Among 10 chlorine-doped crystals, we look for a substitution energy of 0.743 eV within 0.070 eV, calculating one candidate after another with PET-MAD-S 1.6+D3(BJ) in UPET 0.3.1.

For each candidate, the change in volume per atom is known from earlier calculations and is shown below.

\begin{tabular}{lrrr}
\hline
candidate & crystal structure & defect & change in volume (\%) \\
\hline
Mo2TeSe2S & P3m1 & Cl-doped, +1.6\% biaxial strain in the (0001) plane, cell of 24 atoms & -0.867 \\
Mg2SO & P4/mmm & Cl-doped, +0.5\% biaxial strain in the (001) plane, cell of 32 atoms & 0.113 \\
WSeS & P-6m2 & Cl-doped, cell of 24 atoms & 0.631 \\
Mo4Se7S & P3m1 & Cl-doped, cell of 36 atoms & -0.657 \\
HfSnSeS3 & P3m1 & Cl-doped, cell of 24 atoms & -1.017 \\
ZrHfSeS3 & P3m1 & Cl-doped, cell of 24 atoms & -0.873 \\
Sb2Te2Se & P-1 & Cl-doped, cell of 30 atoms & 0.962 \\
WS2 & P6\_3/mmc & Cl-doped, +2\% biaxial strain in the (0001) plane, cell of 24 atoms & 0.345 \\
ZrHfS4 & P2/m & Cl-doped, +2\% biaxial strain in the (100) plane, cell of 24 atoms & 0.280 \\
HfSeS & P2\_1/m & Cl-doped, cell of 24 atoms & 0.047 \\
\hline
\end{tabular}

In earlier results for chlorine-doped crystals, the change in volume per atom and the substitution energy mostly rose together, with a larger change in volume per atom matching a higher substitution energy. This informs which candidate comes next.

First, Cl-doped Mo4Se7S: the result is -0.033 eV. The value is short of the target, so we pick Cl-doped Mg2SO, whose change in volume per atom is larger at 0.113 %. The calculation gives 0.553 eV. A linear estimate from the last two results gives a change in volume per atom of about 0.363 %. The closest remaining candidate is Cl-doped WS2, at 0.345 %, which yields 0.697 eV. The result is close enough to 0.743 eV, and this crystal completes the search.